### Which share of Ge replaced by N gives Ge (diamond) the right lattice parameter a

The question here is at which share of Ge replaced by N the lattice parameter a of Ge (diamond) reaches 5.728 Å, within 0.006 Å. We'll answer it with PBE calculations in CP2K. We can only run it at 0, 1.85, 3.12 and 6.25 %, so those are the settings to pick from.

Starting at 1.85 %, we get 5.755 Å. That's too high, and from one run we can't tell which way to go, so we try 6.25 %. It gives 5.666 Å. If you draw a straight line through the last two points, it reaches the target near 3.2 %. So we go to 3.12 %, the closest available, and get 5.726 Å. That lands inside the tolerance around the target of 5.728 Å, so we stop.